Calculations with PBEsol in GPAW 26.7.0 were made for one candidate after another, to find among 10 crystals that contain titanium one with a band gap of 4.8 eV within 0.2 eV. Structural relaxation had been carried out earlier with a different method, PBE.

Each candidate was listed with its mean atomic mass, which was known beforehand.

```
candidate,mean atomic mass (u)
TiSiO4 (P2_1/c),23.32
Li2TiMoO6 (Pmm2),25.37
HfTiSi2 (Pmc2_1),70.63
LuTiSO6 (P312),38.99
TiO2 (Pbcn),26.62
TiGe2O6 (C2),32.12
Ti3Ta5C4 (P3m1),91.37
TiNiO3 (R-3),30.91
Na2TiF6 (P-3m1),23.09
TiTaCo2 (Pmm2),86.67
```

For crystals that contain titanium, earlier results showed that the band gap was mostly smaller where the mean atomic mass was higher. The search made use of this.

The search started with TiTaCo2, for which the result was 0.0 eV. The result fell short of the target, and Na2TiF6, whose mean atomic mass was 23.09 u, was chosen for its lower mean atomic mass. It gave 4.8 eV. The result matched the target of 4.8 eV within the tolerance, so this crystal was the one sought.